# Matching a wanted density within crystals that contain tungsten

We search 13 crystals that contain tungsten for a density of 5.3 g/cm³, within 0.4 g/cm³. Each candidate is calculated in turn with PBEsol in CP2K. Each candidate is listed below with its known mean atomic mass.

```
candidate          mean atomic mass (u)
WSiO4 (I-4m2)                     45.99
Ti2W3 (Fmmm)                     129.45
TiWO4 (Cmmm)                      49.28
ReW3 (Immm)                      184.43
HfWN2 (P-3m1)                     97.59
Ba2ZnWSe6 (Fm-3m)                 99.77
AlWSe4 (C2/m)                     87.78
W2SiGeTe8 (Pmmm)                 124.10
NbW3 (Ama2)                      161.11
NbWAsP3 (Cm)                      74.10
TaWN2 (Imm2)                      98.20
TaW2Si6 (C2/m)                    79.68
WMo2TeO12 (Imm2)                  43.46
```

The choice follows a trend seen in earlier results for crystals that contain tungsten. Those with a higher mean atomic mass mostly have a higher density. HfWN2 is calculated first. It gives 15.2 g/cm³. Too high. The next candidate should have a lower mean atomic mass. WSiO4, at 45.99 u, gives 7.1 g/cm³. This lies above the target. We therefore try WMo2TeO12, whose mean atomic mass is lower, at 43.46 u. Its result is 5.1 g/cm³. This is the crystal that was looked for. The search took three runs.